### A search of crystals that contain bismuth for a prescribed minimum direct gap

For 13 crystals that contain bismuth, the minimum direct gap is not yet known. The crystal that reaches 1.1 eV, within 0.1 eV, is located by calculating the candidates successively with LAK in VASP 6.6.1.

Listed below is the volume per atom of each candidate, as found in earlier calculations.

| candidate | structure | volume per atom (Å³) |
|---|---|---|
| K2Ca2BiAs | P4mm | 37.47 |
| La2ScBiO6 | Fm-3m | 15.83 |
| SnPbBi2O6 | Pmm2 | 17.61 |
| Sr2BiSbO6 | C2/m | 15.08 |
| Sn2Bi2O7 | Fd-3m | 13.93 |
| CuBiO2 | Immm | 17.36 |
| TaPb2BiO6 | R-3 | 15.65 |
| Ca2BiSbO6 | C2/m | 14.20 |
| Ca3BiN | Pm-3m | 23.97 |
| BiPSe4 | Cmcm | 32.81 |
| ScBiO3 | R3m | 15.08 |
| CaMg2BiP | P3m1 | 26.06 |
| ScBiO3 | cubic perovskite | 13.67 |

Within crystals that contain bismuth, earlier calculations show that a smaller minimum direct gap mostly accompanies a larger volume per atom. Candidates are chosen with this in mind.

The first calculation concerns Ca2BiSbO6, and the result is 3.6 eV. Being too high, this result points to a crystal with a larger volume per atom. The choice falls on BiPSe4 (32.81 Å³), which yields 0.9 eV. A smaller volume per atom is called for, as the last value was too low. For CaMg2BiP, with a volume per atom of 26.06 Å³, the calculation gives 1.1 eV. This value agrees with the target of 1.1 eV within the tolerance, so this crystal is the one sought.